### Screening crystals of space group C2 by mean nearest-neighbour distance

Target: a mean nearest-neighbour distance of 2.51 Å, within 0.03 Å. Candidates: 12 crystals of space group C2. I calculate them one by one with MACE-MPA-0, in MACE 0.3.16.

The table gives the known mean atomic mass of every candidate.

| candidate | mean atomic mass (u) |
|---|---|
| Y2Sc2GaInN6 | 44.69 |
| AlGa2SbAs2 | 73.01 |
| CaCu2GeSe2S2 | 57.73 |
| Ti2GeO6 | 29.37 |
| LaB3O6 | 26.73 |
| SiGe3O8 | 31.16 |
| MgV2ZnF10 | 27.25 |
| TaNb3N4 | 64.46 |
| SrZrNb2O8 | 41.05 |
| Si9Pb | 46.00 |
| Na2BiSbO4 | 55.09 |
| HfTiSi6O16 | 27.12 |

My choice follows earlier results for crystals of space group C2, in which the mean nearest-neighbour distance is mostly larger where the mean atomic mass is higher.

The first calculation, for SiGe3O8, gives 1.71 Å. That is below the target. Next is TaNb3N4, with a higher mean atomic mass of 64.46 u. Result: 2.22 Å. Below target. The next choice is AlGa2SbAs2, with a higher mean atomic mass of 73.01 u, giving 2.52 Å. That is the crystal sought. I needed three runs to find it.